Below, 13 crystals that contain sodium are examined one at a time until one has a longitudinal speed of sound within 0.100 km/s of 4.607 km/s. Each longitudinal speed of sound is calculated with MACE-MPA-0 in MACE 0.3.16. The table below lists the volume per atom of each candidate, taken from earlier calculations.

| candidate | structure | volume per atom (Å³) |
|---|---|---|
| NaBSe2 | Amm2 | 25.422 |
| Na4RhO4 | I4/m | 13.730 |
| NaMn2InTe4 | I-42m | 35.703 |
| NaBr | rock salt | 27.587 |
| Na3Li5Se4 | P-43m | 21.744 |
| BaNa3Sr2P3 | Amm2 | 26.588 |
| NaLiMn2S4 | Pm | 21.905 |
| Na2SnO3 | Cmcm | 15.387 |
| Na3TaH6O7 | R3 | 10.400 |
| NaNdZr2O6 | Fm-3m | 14.298 |
| NaLiAl2Se4 | C222_1 | 25.990 |
| NaTiTa2O6 | Fm-3m | 12.675 |
| KNaLi6Pb2O8 | P1 | 12.582 |

Earlier results for crystals that contain sodium show that those with a larger volume per atom mostly have a lower longitudinal speed of sound. This guides the choice of the next candidate.

The first candidate is Na4RhO4, whose longitudinal speed of sound comes out at 4.405 km/s. Since the value falls short of the target, KNaLi6Pb2O8 was taken next because of its smaller volume per atom of 12.582 Å³. The result is 4.556 km/s. The search therefore ends with this crystal.